# Search for the biaxial strain in the (001) plane at which Si3C (P-4m2) reaches a given volume per atom

The search looks for the biaxial strain in the (001) plane that brings the volume per atom of Si3C (P-4m2) to 14.336 Å³ within 0.030 Å³, using LDA calculations in GPAW. Each run must use one of the following settings: 0, +1.2, +2.4 and +3.6 %.

The search starts at +3.6 % with a result of 14.964 Å³. The current value is too high. Since stretching a crystal usually gives it more volume, the next run uses +1.2 %, which gives 14.537 Å³.

Drawing a straight line through the last two runs puts the target at about +0.1 %. The run at 0 %, nearest to it, gives 14.329 Å³. This meets the target 14.336 Å³ within the tolerance. The search ends here, after three runs.